The aim of this part of the work was to locate the thickness of a film with (101) faces for which the minimum direct gap of SnO2 (rutile) equals 0.620 eV within a tolerance of 0.004 eV. The calculations were carried out with PBEsol+D3(BJ) in GPAW. The geometries underlying these results were relaxed with HSE06 in a preceding step. Since runs are possible only at 5.3, 8, 10.7 and 13.3 Å, the answer is restricted to these values.

At 13.3 Å, the initial run gives 0.612 eV. The opening run used an extreme setting and fell short of the target. This left settings on only one side to test, so 8 Å was tried next and yielded 0.655 eV. Since the target falls between the values obtained at 8 Å and 13.3 Å, we chose 10.7 Å, which lies between them, and obtained 0.622 eV. This is close enough to the target of 0.620 eV to fall within the tolerance, which ended the search.